The search covers 13 crystals of four elements. Sought: a maximum zone-centre phonon frequency without LO shift of 824.10 cm⁻¹ within 30.00 cm⁻¹, calculated with r2SCAN in the unnamed plane-wave code, one candidate per run. Earlier calculations give the following volume per atom for the candidates.

```
candidate          volume per atom (Å³)
MgCdSn2P4 (I-4)                    25.3
AlGa2SbP2 (Imm2)                   23.0
KLaTiO4 (P4/nmm)                   14.2
K2TaBiO6 (Fm-3m)                   13.5
In2CdSiO6 (R-3)                    11.4
Sr2SiGeO6 (Fm-3m)                  10.4
MgGaInTe4 (I-4)                    34.1
Zn2HgTe2Se (P3m1)                  28.8
Mg2SiGeN4 (Pc)                     11.2
Al5RhWMo (P4/mmm)                  14.8
Ca6BiSbN2 (Fm-3m)                  23.0
TaWMoC2 (R3m)                      12.0
AlGa2In2Sb5 (R3m)                  31.5
```

Among crystals of four elements, those with a larger volume per atom have mostly had a lower maximum zone-centre phonon frequency without LO shift in earlier results. The choice follows this trend.

The first candidate, Al5RhWMo, gives 375.77 cm⁻¹. A smaller volume per atom should raise the result. Candidate Sr2SiGeO6 (10.4 Å³) gives 825.40 cm⁻¹. That matches the target within tolerance. The search ends with this crystal.